## Adjusting biaxial strain in the (001) plane to reach a chosen volume per atom in ZrSO (P4/nmm)

I wanted to find the biaxial strain in the (001) plane at which the volume per atom of ZrSO (P4/nmm) reaches 13.73 Å³, within 0.03 Å³, using PBE calculations in the unnamed code. In this setup, runs are possible only at -1, 0, +1 and +2 %.

At +2 %, the first result was 14.23 Å³. At this point the result is too high. I know that stretching a crystal usually gives it more volume, so the next setting to try is +1 %. It gave 14.06 Å³.

The linear estimate from the two latest runs is −0.9 %. Taking the nearest setting, −1 %, I obtained 13.72 Å³. The result lies within the tolerance of the target, so no further runs are needed.